**Finding the share of C replaced by Ge that gives SiC (wurtzite) the wanted band gap**

The aim here is to find the share of C replaced by Ge at which SiC (wurtzite) has a band gap of 0.940 eV, within 0.040 eV. The calculations use PBEsol in GPAW 26.7.0. Keep in mind that results exist only at 0, 33.3, 66.7 and 100 %.

A first calculation at 33.3 % comes out at 1.023 eV.

That is too high, and one run doesn't show which way to go, so a second run follows at 100 %. It gives 0.351 eV.

The target lies between the results at 33.3 % and 100 %, so the next run is at 66.7 %, in between. It gives 0.815 eV.

This search has no setting that works. The target of 0.940 eV sits between the results for 33.3 % and 66.7 %, which are next to each other among the available settings, and neither is close enough. Of the two, 33.3 % comes nearest with 1.023 eV. A linear interpolation gives about 47 % for the target.